The question is at what strain along [010] under uniaxial stress the density of AlGa3O6 (Cm) equals 5.43 g/cm³, give or take 0.01 g/cm³. Each run is a PET-MAD-S 1.6 calculation in UPET. Calculations can be done at -2, -1, 0, +1 and +2 % and at no other setting.

We start at +2 % and get 5.33 g/cm³. We are too low at the moment. Since stretching a crystal usually lowers its density, 0 % is the sensible next step. It comes out at 5.37 g/cm³. Drawing a straight line through the last two results gives roughly −3.0 %. The nearest setting we can use is −2 %, and it gives 5.43 g/cm³. That matches 5.43 g/cm³ within the tolerance, so no more runs are needed.